Finding the pressure that gives CoNiPt2Si4 (Pm) a chosen lattice parameter a

The question is which pressure gives CoNiPt2Si4 (Pm) a lattice parameter a of 5.239 Å, with a tolerance of 0.002 Å. Runs with MACE-MPA-0 in MACE settle it. Our calculations admit no settings other than 0, 1.5, 3 and 6 GPa.

The search opens with a run at 0 GPa. It yields 5.283 Å. So far the value is too high. Given that pressure usually shortens the lattice parameters, the search turns to 3 GPa, where the calculation yields 5.259 Å.

A linear estimate from the last two runs places the target near 5.5 GPa. We run at 6 GPa, the closest available setting, and obtain 5.238 Å. With this value inside the tolerance, the search stops. It takes three runs in all.